**Setting the maximum zone-centre vibration frequency of C (diamond) by adjusting the share of C replaced by Si**

This page records a search for the share of C replaced by Si at which the maximum zone-centre vibration frequency of C (diamond) comes to 535.6 cm⁻¹, with a tolerance of 30.0 cm⁻¹. All runs use r2SCAN in GPAW. The runs are restricted to 0, 25, 50, 87.5 and 100 %. No other settings can be used.

At 25 %, the first value obtained is 1069.8 cm⁻¹. Too high, then, and with one run there is no telling which direction helps. A run at 50 % follows and yields 834.9 cm⁻¹. The linear estimate based on the last two results is about 82 %, so the next run is at 87.5 %, the nearest available setting. It gives 587.5 cm⁻¹. A linear estimate from the last two runs gives about 95 %. The nearest setting we can use is 100 %, and it yields 518.1 cm⁻¹. This meets the target of 535.6 cm⁻¹ within the tolerance, so no further runs are needed.